The question for InAlN2 (P3m1) is at which strain along [0001] under uniaxial stress its uniaxial stress reaches 4.45 GPa, within 0.40 GPa. We are answering it with PBEsol calculations in Quantum ESPRESSO. Runs are only possible at -1.5, -0.75, +0.75 and +1.5 %.

We started at -0.75 % and got -2.10 GPa.
Our current value is too low, and more stretching needs more tensile stress. That tells us which side to search, so the next setting was +1.5 %, giving 4.28 GPa.
We are now within the tolerance of the target, so no further runs are needed. In total the search took two runs.